The goal is the strain along [0001] under uniaxial stress at which GaN (wurtzite) has a density of 5.915 g/cm³, to within 0.005 g/cm³. Each run uses PET-OMat-S in UPET 0.3.1. Only 0, +0.8, +1.6 and +2.4 % are open to calculation.

We start at +0.8 % and get 5.882 g/cm³. So far the result is too low. We know that stretching a crystal usually lowers its density. That points to 0 %, which gives 5.915 g/cm³. With 5.915 g/cm³, the run at 0 % meets the target of 5.915 g/cm³. In total, two runs were needed.